### Picking one of the crystals of two elements by its density

The goal is to find which of 12 crystals of two elements has a density of 7.961 g/cm³, within 0.200 g/cm³. The density is calculated with AM05 in SIESTA, one candidate at a time.

The mean atomic mass is already known for every candidate. It is listed in the table below.

```
candidate         mean atomic mass (u)
GeO2 (P3_221)                    34.88
InTe3 (R3m)                     124.40
ZnTe (NiAs type)                 96.49
NbN (WC type)                    53.46
NbMo2 (Fmmm)                     94.94
LaHg (CsCl type)                169.75
KCl (rock salt)                  37.27
La2Bi (I4/mmm)                  162.27
AlSb (wurtzite)                  74.37
In4C3 (R-3m)                     70.76
CdAu (R-3m)                     154.69
Sn4As (I4/mmm)                  109.95
```

Earlier results for crystals of two elements show a trend. Those with a higher mean atomic mass mostly have a higher density. We use this to guide the choice.

First, Sn4As is calculated. The result is 7.261 g/cm³. Since the value is too low, the search moves to a higher mean atomic mass. The next candidate is InTe3, with 124.40 u. It gives 6.821 g/cm³. With InTe3, the search moved in the wrong direction. This goes against the rule of thumb. Other things besides the mean atomic mass must matter. The next step follows. Since the value is too low, the search moves to a higher mean atomic mass. The next candidate is La2Bi, with 162.27 u. It gives 8.038 g/cm³. The result lies within the tolerance. This crystal is the answer, found after three runs.